Among 11 films that contain sulfur, which one has an electron affinity of 1.842 eV, within 0.090 eV? Calculations with PBE+D3 in SIESTA check one candidate at a time.

Each candidate has a known mean nearest-neighbour distance from earlier calculations. See the table.

| candidate | crystal structure | film | mean nearest-neighbour distance (Å) |
|---|---|---|---|
| Cd4SeS3(010) | Cm | 10.6 Å | 2.534 |
| CdSO4(100) | Pmn2_1 | 9.9 Å | 1.637 |
| CdS(110) | zinc blende | 6.2 Å | 2.512 |
| CdHgSeS(11-20) | R3m | 8.5 Å | 2.552 |
| BaSnS2(010) | P2_1/c | 12.0 Å | 2.746 |
| Zn5Se3S2(110) | – | 10 Å, S at the surface | 2.381 |
| Zn3Te2S(10-10) | – | 11 Å, S at the surface | 2.478 |
| BaAg2S2(11-20) | P-3m1 | 8.8 Å | 2.664 |
| NaBiS2(11-20) | R-3m | 4.0 Å | 2.624 |
| Al2S3(10-11) | R-3c | 5.0 Å | 2.266 |
| CdHgTeS(11-20) | R3m | 6.6 Å | 2.612 |

We choose by mean nearest-neighbour distance. For films that contain sulfur, a larger mean nearest-neighbour distance has mostly gone with a smaller electron affinity.

Start with CdHgTeS(11-20). The result is 4.138 eV. Above the target. The next candidate, BaSnS2(010), has a larger mean nearest-neighbour distance of 2.746 Å. It gives 1.810 eV. This crystal fits. The search stops here.